What biaxial strain in the (100) plane gives CsNbWO6 (Imma) the wanted band gap

Target for CsNbWO6 (Imma): a band gap of 2.65 eV, within 0.01 eV. I vary the biaxial strain in the (100) plane and calculate each setting with PBEsol in VASP. The settings available to me are 0, +1.5, +3 and +4.5 %, and no others.

I start at 0 %, which gives 2.77 eV. With the first run at an end of the range and its value too high, only settings on one side remain. I tried +1.5 % and got 2.73 eV. Taking the last two points as a straight line puts the target at roughly +4.5 %, so I go to +4.5 %, the nearest setting. It gives 2.61 eV. A straight line through the last two runs reaches the target at about +3.5 %. The nearest available setting is +3 %, which gives 2.67 eV. Between +3 % and +4.5 % there is no further setting to try. Their results bracket 2.65 eV, but neither falls within the tolerance. I note +3 % as the closest, with 2.67 eV, and a linear estimate of about +3.5 % for where 2.65 eV would be reached.